# Searching crystals of space group P4/nmm that contain germanium for a target density of states near the Fermi level

The question is which of 8 crystals of space group P4/nmm that contain germanium has a density of states near the Fermi level of 0.666 states/eV per atom, within 0.010 states/eV per atom. We calculate the density of states near the Fermi level for one candidate at a time, with LDA (VWN) in FLEUR. Before these calculations, all structures were relaxed with r2SCAN. Before the search, the mean atomic mass of each candidate is available. The values are these:

```
candidate,mean atomic mass (u)
ZrCoGe2,73.9
ZrPtGe2,107.9
ZrCuGe2,75.0
PdIrGe,123.8
PdRuGe,93.4
TaPtGe,149.6
ZrNiGe2,73.8
Mg2Ge,40.4
```

For crystals of space group P4/nmm that contain germanium, earlier results indicate that the density of states near the Fermi level is mostly higher when the mean atomic mass is higher. The next candidate is chosen with this in mind.

The first calculation, for ZrPtGe2, gives 0.521 states/eV per atom.

The result is below the target. We therefore choose a candidate with a higher mean atomic mass, namely PdIrGe (123.8 u), and obtain 0.671 states/eV per atom.

This crystal is therefore the one we were looking for, and the search ends after two runs.